To find the strain along [111] under uniaxial stress at which BAs (zinc blende) has a lattice thermal conductivity at 300 K of 1127.2 W/(m K) (within 10.0 W/(m K)), calculations were run with PET-MAD-S 1.6 using UPET 0.3.1. The data set contains runs for 0, +1.2, +2.4 and +3.6 %, and for no other settings.

Starting at 0 %, the calculation gives 1242.3 W/(m K). The search started at one end of the available settings. That first value is too high, so the remaining candidates all lie on one side, and +1.2 % comes next. Its result is 1193.9 W/(m K). A linear estimate from the last two runs gives about +2.9 %. The next run is therefore at +2.4 %, the nearest available setting, and the result is 1123.2 W/(m K). That lies close enough to the target of 1127.2 W/(m K), so no further runs are needed.